## Adjusting pressure to reach a given lattice parameter c in GeBiSbTe4 (R-3m)

Goal: a lattice parameter c of 80.920 Å for GeBiSbTe4 (R-3m), within 0.200 Å, set by pressure. All runs are LDA calculations in CP2K. Only the following settings are available for runs: 0, 2, 4 and 8 GPa.

At 8 GPa, the result is 77.280 Å.

The value is too low. Since pressure usually shortens the lattice parameters, the next run uses 4 GPa, which gives 78.472 Å.

Not far enough yet. A run further on, at 2 GPa, gives 79.425 Å.

From a straight line through the last two points, the target lies near −1.1 GPa. At 0 GPa, the nearest setting, the result is 80.908 Å.

That meets the target within the tolerance. The search stops here after four runs.